The mean nearest-neighbour distance of AlAs (zinc blende) depends on the share of As replaced by Sb. We look for the setting that gives 2.5275 Å, within 0.0100 Å. Each run uses LAK in VASP. Our data set gives results at 0, 25, 50, 75 and 100 % only.

We begin with 0 %. This gives 2.4819 Å. With the first run placed at the extreme end of the range and its result too low, the search could only move in one direction. 25 % was therefore tried next, giving 2.5264 Å. We are within the tolerance now, and the search stops after two runs.